Goal: among 16 crystals of space group Imm2, find one with an isotopically pure lattice thermal conductivity at 300 K of 31.51 W/(m K) within 2.00 W/(m K). Each candidate is calculated in turn with r2SCAN using the unnamed plane-wave code.

Listed below: the known mean atomic mass of all candidates.

\begin{tabular}{lr}
\hline
candidate & mean atomic mass (u) \\
\hline
Al2Ga3P5 & 41.8 \\
CuSi2P3 & 35.4 \\
Cu2GeTe3 & 97.1 \\
Al5Sb3As2 & 65.0 \\
BeHg2S3 & 84.4 \\
Ge5Sn & 80.3 \\
Ga3Sb2As & 87.9 \\
AlGaInSb3 & 96.1 \\
Ga5AsP4 & 54.7 \\
GaIn4As2P3 & 77.2 \\
In5Sb2As3 & 104.2 \\
Ga2In3N5 & 55.4 \\
Ga2InSb3 & 103.3 \\
GaIn4Bi2P3 & 104.0 \\
AlGaInAs3 & 72.7 \\
Ga5SbAs4 & 77.0 \\
\hline
\end{tabular}

Guiding the choice is a trend from earlier results for crystals of space group Imm2: those with a higher mean atomic mass mostly have a lower isotopically pure lattice thermal conductivity at 300 K.

1. A first calculation, for Ga2InSb3, returns 16.08 W/(m K).
2. With the value too low, BeHg2S3 is tried next for its lower mean atomic mass of 84.4 u. Result: 1.46 W/(m K).
3. This time the rule fails: BeHg2S3 moves away from the target, so more than mean atomic mass is at play. The search proceeds. Since the result falls short of the target, Al2Ga3P5 follows, with a lower mean atomic mass of 41.8 u, and yields 43.55 W/(m K).
4. Linear estimate: a mean atomic mass near 54.0 u. The closest remaining candidate is Ga5AsP4 at 54.7 u, which yields 50.31 W/(m K).
5. Contrary to the rule of thumb, Ga5AsP4 takes the result away from the target, showing that mean atomic mass is not the whole story. Searching continues. With the value too high, Ge5Sn is tried next for its higher mean atomic mass of 80.3 u. Result: 30.75 W/(m K).

This is the crystal that was looked for. It meets 31.51 W/(m K), and the search needed five runs.